The question addressed is which biaxial strain in the (001) plane brings the volume per atom of MgCr4O8 (F-43m) to 11.49 Å³, within 0.01 Å³. Answers are obtained from PET-OMat-S calculations carried out in UPET. Within this study, a crystal can be evaluated at -1, -0.5, 0, +0.5 and +1 % only.

At −1 %, the initial calculation yields 11.44 Å³. The result up to this point is too low. Given that stretching a crystal usually gives it more volume, the setting 0 % is examined next. It gives 11.53 Å³.

A linear estimate from the last two runs places the target near −0.44 %. The closest setting available is −0.5 %, which yields 11.49 Å³. The result lies within the tolerance, so the search is concluded.

All runs of this study are tabulated below in the order of their execution.

```
strain (%)  volume per atom (Å³)
−1                         11.44
0                          11.53
−0.5                       11.49
```